**Choosing the biaxial strain in the (001) plane that gives InAgBi2 (Immm) a wanted Fermi velocity**

The task is to find the biaxial strain in the (001) plane that gives InAgBi2 (Immm) a Fermi velocity of 8.3 ×10⁵ m/s. The result may differ from the target by 0.1 ×10⁵ m/s. Each run uses PBE in VASP. Runs can be carried out at -2, -1, 0, +1 and +2 % and at no other settings.

At −1 %, the first run gives 8.8 ×10⁵ m/s. The value so far is too high. The direction of change is not yet known. A run at +1 % is made to find it. It gives 8.3 ×10⁵ m/s. This value is close enough to 8.3 ×10⁵ m/s. The search ends after two runs.